Finding a crystal with a chosen density among crystals that contain hydrogen

The question is which of 16 crystals that contain hydrogen has a density of 2.81 g/cm³, within 0.30 g/cm³. I calculate the density for one candidate at a time with LDA in VASP 6.6.1. The candidates and their known mean atomic masses:

| candidate | mean atomic mass (u) |
|---|---|
| Li3HSe (Pm-3m) | 20.16 |
| ScHO2 (R-3m) | 19.49 |
| MgH2 (fluorite) | 8.77 |
| NaBeH3 (cubic perovskite) | 7.01 |
| LuH2 (P6/mmm) | 59.00 |
| LiAlH4 (P4/mmm) | 6.33 |
| Ti2HC (R-3m) | 27.19 |
| ZrH2 (fluorite) | 31.08 |
| NiH (rock salt) | 29.85 |
| TaVH4 (R-3m) | 39.32 |
| TiH (NiAs type) | 24.44 |
| VH (rock salt) | 25.98 |
| LaH3 (Fm-3m) | 35.48 |
| LiH (P6_3/mmc) | 3.97 |
| SiH8N2F6 (Fm-3m) | 10.48 |
| ZrH3 (ReO3 type) | 23.56 |

Earlier results for crystals that contain hydrogen show that those with a higher mean atomic mass mostly have a higher density. I use this to guide the choice of the next candidate.

My first calculation is for SiH8N2F6. It gives 2.43 g/cm³. With the result below the target, I go to a higher mean atomic mass and calculate Li3HSe (20.16 u). It gives 2.96 g/cm³. That matches the target of 2.81 g/cm³ within the tolerance, and I stop after two runs.